**Volume per atom of SiGeO4 (Cmmm) as a function of pressure**

The aim is to find the pressure at which the volume per atom of SiGeO4 (Cmmm) reaches 8.65 Å³, within 0.01 Å³. This is determined by calculations with PBE in VASP 6.6.1. The admissible settings for a run are limited to 0, 2, 4, 6 and 8 GPa.

The first run, at 0 GPa, gives 8.87 Å³. At this stage the result was too high. It is known that pressure lowers the volume per atom. Accordingly, the search moved to 4 GPa, where the calculated value was 8.72 Å³. A straight line through the last two runs reaches the target at about 5.9 GPa. The nearest available setting, 6 GPa, gives 8.65 Å³. As this is within the tolerance of the target value, no further runs were made. The search required three runs.

The runs described above are listed in the following table in the order in which they were carried out.

<table>
<tr><th>pressure (GPa)</th><th>volume per atom (Å³)</th></tr>
<tr><td>0</td><td>8.87</td></tr>
<tr><td>4</td><td>8.72</td></tr>
<tr><td>6</td><td>8.65</td></tr>
</table>